This search targets a density of 13.439 g/cm³, within 0.008 g/cm³, for ZrTa2W3C6 (Cm). The variable is the strain along [010] under uniaxial stress, and PET-OMat-S calculations in UPET 0.3.1 supply each value. Only the settings -1.6, -0.8, 0, +0.8 and +1.6 % enter the calculations, so the answer must come from among them.

The search starts at 0 %, where the result is 13.395 g/cm³. The current result is too low, and stretching a crystal usually lowers its density. The next run therefore uses -1.6 % and yields 13.478 g/cm³. A linear estimate places the target at about -0.85 %. Taking the nearest available setting, -0.8 %, we obtain 13.435 g/cm³. With this result inside the tolerance, the search concludes.